The task here is to find the biaxial strain in the (001) plane at which the mean nearest-neighbour distance of ZnCdTe2 (Pmn2_1) comes to 2.6788 Å, within 0.0010 Å. We answer it by calculation with bond-order in LAMMPS 22 Jul 2025. We are restricted to the settings -1, 0, +1 and +2 %, since these are the only ones for which calculations can be run.

The first run, at -1 %, gives 2.6529 Å. The value so far is too low. Since stretching a crystal usually moves its atoms apart, the next setting lies on the side that corrects this, and it is +1 %. It gives 2.6717 Å. A straight line through the last two points meets the target at about +1.8 %. The nearest available setting, +2 %, yields 2.6794 Å. The result meets the target of 2.6788 Å within the tolerance, which ends the search after three runs.

Taken together, the runs just described form the sequence shown in the table below.

```
strain (%)  mean nearest-neighbour distance (Å)
-1                                       2.6529
1                                        2.6717
2                                        2.6794
```